Calculations with PBE in VASP 6.6.1 are used to find the strain along [001] under uniaxial stress at which the density of HfTi3Si3Ge (Pm) equals 6.25 g/cm³ to within 0.01 g/cm³. Only -1, 0, +1 and +2 % are available as settings for the runs.

A first run at 0 % gives a value of 6.28 g/cm³. The result so far is too high, and stretching a crystal usually lowers its density. On that basis the search continues with +2 %, which returns 6.22 g/cm³. A straight line through the last two runs reaches the target at about +1.0 %. The nearest available setting, +1 %, gives 6.25 g/cm³. That meets the target of 6.25 g/cm³ within the set tolerance, so no further runs are needed.

All runs from this section are given below in order of execution.

```
strain (%),density (g/cm³)
0,6.28
2,6.22
1,6.25
```